We seek the biaxial strain in the (0001) plane at which TiCo6Mo (P-6m2) has a density of 8.99 g/cm³, to within 0.03 g/cm³. The density is calculated with r2SCAN using the unnamed code. Consider only -2.4, -1.2, 0, +1.2 and +2.4 %, since runs at any other setting are not possible here.

Start with 0 %. The result is 9.27 g/cm³. The value so far is too high. Since stretching a crystal usually lowers its density, the next setting is +1.2 %. It gives 9.12 g/cm³.

A straight line through the last two runs reaches the target at about +2.2 %. The nearest available setting is +2.4 %, which gives 8.97 g/cm³. The value is accepted. In total, three runs were made.